Matching a target density of states near the Fermi level within films that contain niobium

Which of 10 films that contain niobium has a density of states near the Fermi level of 0.494 states/eV per atom, within 0.020 states/eV per atom? The density of states near the Fermi level is calculated for one candidate at a time with PBE in the unnamed code. The candidates and their mean nearest-neighbour distance, as found in earlier calculations, are as follows.

| candidate | crystal structure | film | mean nearest-neighbour distance (Å) |
|---|---|---|---|
| NbMnGe4(100) | C2/m | 16.8 Å | 2.645 |
| NbMo5(100) | P2/m | 8.3 Å | 2.588 |
| NbMoAs2(10-10) | P-3m1 | 5.8 Å | 2.592 |
| TaNb2P3(11-20) | P-6m2 | 8.3 Å | 2.494 |
| TaNbAsP(100) | Imm2 | 6.7 Å | 2.494 |
| Hf2NbSi6(110) | – | 11 Å, Nb at the surface | 2.525 |
| Hf2Nb3C5(001) | – | 11 Å, Hf at the surface | 2.208 |
| NbPS(001) | Immm | 6.0 Å | 2.453 |
| Nb2W3(010) | Fmmm | 6.8 Å | 2.749 |
| Ti5Nb(010) | Cm | 5.7 Å | 2.703 |

In earlier results for films that contain niobium, mean nearest-neighbour distance and density of states near the Fermi level have mostly risen together, a larger mean nearest-neighbour distance going with a higher density of states near the Fermi level. This helps decide which candidate to try.

The search starts with Ti5Nb(010), whose density of states near the Fermi level comes out as 1.649 states/eV per atom. That is too high, so a crystal with a smaller mean nearest-neighbour distance comes next: Hf2Nb3C5(001), whose mean nearest-neighbour distance is 2.208 Å. It gives 0.312 states/eV per atom. The value falls short of the target. Next is NbPS(001), which has a larger mean nearest-neighbour distance (2.453 Å), and it gives 0.480 states/eV per atom. Since the value is within the tolerance, this crystal is the answer, and no further crystals need to be checked.